Among 9 films with (111) faces, the search looks for a work function of 3.597 eV, within 0.070 eV. Each candidate receives its own calculation with PBEsol in the unnamed code. For each candidate, the mean nearest-neighbour distance is already known from earlier calculations:

| candidate | crystal structure | film | mean nearest-neighbour distance (Å) |
|---|---|---|---|
| AcLaAg2(111) | – | 9 Å, Ag at the surface | 3.1900 |
| Ga2Au(111) | antifluorite | 14.1 Å | 2.6189 |
| Mg2Sc6O(111) | Fm-3m | 15.6 Å | 2.4109 |
| MnPt3(111) | Cu3Au type | 8.9 Å | 2.6970 |
| Fe6AuPt(111) | – | 8 Å, Au at the surface | 2.5479 |
| VIr3(111) | Cu3Au type | 8.8 Å | 2.5440 |
| NaPb3(111) | Cu3Au type | 8.4 Å | 3.3681 |
| LaGdPt6(111) | – | 9 Å, La at the surface | 2.8272 |
| Ti2Co3Rh3(111) | – | 8 Å, Rh at the surface | 2.4763 |

In earlier results for films with (111) faces, the work function is mostly smaller when the mean nearest-neighbour distance is larger. The candidates are chosen with this in mind.

Starting with AcLaAg2(111), the search obtains 3.149 eV. Too low. A candidate with a smaller mean nearest-neighbour distance follows, namely LaGdPt6(111) at 2.8272 Å, and yields 3.561 eV. This matches the target of 3.597 eV, and the search ends after two runs.